## LaSc2GaO6 (R3): volume per atom against biaxial strain in the (10-10) plane

Runs with PET-OMAD-S+D3(BJ) in UPET are used to find the biaxial strain in the (10-10) plane at which LaSc2GaO6 (R3) reaches a volume per atom of 11.445 Å³. A deviation of up to 0.020 Å³ is accepted. The runs are limited to -3.6, -2.4, -1.2 and 0 %.

We start at 0 %. The result is 11.852 Å³. The current value is too high. The next setting follows from physics, because stretching a crystal usually gives it more volume. We choose -2.4 %. It yields 11.586 Å³. By a linear estimate, the target lies at about -3.7 %. The next run is at -3.6 %, the nearest available setting. It yields 11.453 Å³. This result meets the target. The search stops after three runs.